Which of 10 crystals that contain gallium has a minimum direct gap of 1.63 eV, within 0.10 eV? To find out, we calculate the minimum direct gap with r2SCAN+D3(BJ)-ATM in the unnamed plane-wave code, one candidate at a time. Before these calculations, the structures had been relaxed with r2SCAN. The mean atomic mass of every candidate is already known:

```
candidate   structure  mean atomic mass (u)
Ga2SiGeO7          Cm                 32.01
Ga2O3            R-3c                 37.49
GaInS3            R3c                 56.14
Al2Ga2As3P      P-4m2                 56.14
AlGaIn2P4          Cm                 56.28
Al3Ga4Sb7         R3m                 86.58
Ga2O3            C2/m                 37.49
AlGa4As5          R3m                 68.05
AlGa2AsP2        P3m1                 50.55
ScGaSiGeO7         P1                 29.76
```

Previous results give us a rule of thumb for crystals that contain gallium. When their mean atomic mass is higher, their minimum direct gap is mostly smaller, and this guides the choice.

1. We start with Ga2O3 (R-3c), which comes out at 3.81 eV.
2. The result is above the target, so we turn to a crystal with a higher mean atomic mass, namely AlGa4As5 (68.05 u), which gives 1.13 eV.
3. The last two results, joined by a straight line, reach the target at a mean atomic mass of about 62.35 u. Among the remaining crystals, AlGaIn2P4 is nearest with 56.28 u, giving 1.66 eV.

So this is the crystal we set out to find, and it took three runs to get there.